Searching crystals of space group P1 that contain sulfur for a target density

The search covers 9 crystals of space group P1 that contain sulfur and looks for a density of 2.31 g/cm³ ± 0.10 g/cm³. Each candidate gets its own PBE calculation in the unnamed plane-wave code. For every candidate, the mean atomic mass is known in advance:

```json
[
  {"candidate": "Zn4SeS3", "mean atomic mass (u)": 54.58},
  {"candidate": "CdS5", "mean atomic mass (u)": 45.45},
  {"candidate": "CdS", "mean atomic mass (u)": 72.23},
  {"candidate": "Al3S4I", "mean atomic mass (u)": 42.01},
  {"candidate": "Zn3Se2S", "mean atomic mass (u)": 64.36},
  {"candidate": "Zn2Be3Cd2Hg3S10", "mean atomic mass (u)": 65.25},
  {"candidate": "Mg4Zn3Be5S12", "mean atomic mass (u)": 30.13},
  {"candidate": "ZnS", "mean atomic mass (u)": 48.72},
  {"candidate": "Mg2ZnCd9S6O6", "mean atomic mass (u)": 58.92}
]
```

Earlier results on crystals of space group P1 that contain sulfur guide the selection. Where the mean atomic mass is higher, the density is mostly higher as well.

1. For Zn3Se2S, the first candidate, the calculation gives 4.77 g/cm³.
2. That is too high, so the next candidate has a lower mean atomic mass: Al3S4I, at 42.01 u. It gives 2.16 g/cm³.
3. A linear estimate points to a mean atomic mass of roughly 43.29 u. The closest remaining candidate is CdS5, with 45.45 u. It yields 2.38 g/cm³.

The value falls within the tolerance, which makes this the crystal the search looks for.